**Which pressure brings Ni3Ge (Cu3Au type) to the target density?**

We want the pressure that brings the density of Ni3Ge (Cu3Au type) to 9.56 g/cm³, allowing 0.02 g/cm³ either way. Calculations with PBEsol in GPAW settle this. The workflow supports runs at 0, 2, 4, 6 and 8 GPa and at no other settings.

At 6 GPa, the first run gives 9.65 g/cm³. The value so far is too high. Since pressure raises the density, the next setting to try is 4 GPa, which gave 9.57 g/cm³. That is inside the tolerance for a target of 9.56 g/cm³, so we stop after two runs.